We search 10 crystals that contain magnesium for one whose formation energy equals -0.64 eV/atom within 0.08 eV/atom. Each candidate requires a calculation with PBEsol, carried out in GPAW. The table below lists the candidates together with their mean atomic mass, which is already known.

\begin{tabular}{lrr}
\hline
candidate & structure & mean atomic mass (u) \\
\hline
CsMg4AsN2 & P4/mmm & 41.6 \\
MgZnSnSe4 & Ama2 & 74.9 \\
K4MgNi3F12 & Im-3m & 29.2 \\
MgSn2O3 & Cmc2\_1 & 51.6 \\
MgFeO2 & C2/m & 28.0 \\
MgV2O6 & C2/m & 24.7 \\
Mg2ZnCd3O6 & Cm & 45.6 \\
Ca4Mg7Zn & Amm2 & 33.0 \\
MgSnO3 & C2/m & 38.2 \\
Mg2PbSe3 & P-3m1 & 82.1 \\
\hline
\end{tabular}

The choice is guided by earlier results for crystals that contain magnesium, which show that those with a higher mean atomic mass mostly have a higher formation energy.

The calculation for MgSnO3, the first candidate, yields -2.10 eV/atom.

Too low. We move to a higher mean atomic mass and take MgZnSnSe4, whose mean atomic mass is 74.9 u. The result is -0.64 eV/atom.

This crystal is therefore the one that was sought, and the search ends here.